# Finding the biaxial strain in the (0001) plane at which ScInN2 (R-3m) reaches a target minimum direct gap

For ScInN2 (R-3m), the biaxial strain in the (0001) plane is sought at which the minimum direct gap comes to 2.307 eV, with a tolerance of 0.020 eV. Each run is an LDA calculation in Quantum ESPRESSO 7.5. The geometries had been optimized with PBEsol prior to the calculations reported here. Calculations are available only at -1.6, -0.8, 0, +0.8 and +1.6 %.

A first calculation at 0 % yields 2.554 eV. The result lies above the target. To find out which way to move, a second run is made at -0.8 %, giving 2.625 eV. Reversing the direction of the last step, the next run at +0.8 % gives 2.432 eV. A linear estimate from the last two runs places the target near +1.84 %. The closest setting that can be used is +1.6 %, and it yields 2.301 eV. With this result inside the tolerance, the search is complete.